### A prescribed electron affinity for LaInCu2O4 (C2/m) and the thickness of a film with (010) faces required to reach it

The aim is to find the thickness of a film with (010) faces that brings the electron affinity of LaInCu2O4 (C2/m) to 2.897 eV, within 0.030 eV. This is done by a sequence of calculations with PBE in the unnamed plane-wave code. The settings open to calculation are restricted to 3.6, 5.5, 7.3 and 9.1 Å.

The starting point is 5.5 Å, for which 2.964 eV is found.

Because the value is too high and the direction of the required change is not yet known, a second calculation is performed at 9.1 Å. The result is 2.777 eV.

Since the target falls between the values obtained at 5.5 Å and 9.1 Å, a run at 7.3 Å, which lies between these settings, follows. The result is 2.880 eV.

Since this falls within the tolerance, the search is complete, three runs having been made.

All runs described in the preceding paragraphs are collected in the following table, in the order in which they were performed.

| thickness (Å) | electron affinity (eV) |
|---|---|
| 5.5 | 2.964 |
| 9.1 | 2.777 |
| 7.3 | 2.880 |